We searched for the biaxial strain in the (001) plane that brought the density of FeNi6Pt (P4/mmm) to 11.730 g/cm³, within 0.020 g/cm³, using PBEsol calculations performed with VASP 6.6.1. The grid of settings comprised -4.5, -3, -1.5 and 0 % only.

The search began at 0 %, where the value was 11.247 g/cm³. The value obtained so far was too low. Since stretching a crystal usually lowers its density, the next run used −3 %, which gave 11.554 g/cm³.

According to a linear estimate based on the last two runs, the target lay at about −4.7 %. The next run was therefore made at −4.5 %, giving 11.725 g/cm³. This agreed with the target of 11.730 g/cm³ within the tolerance, and no more runs were needed after three runs.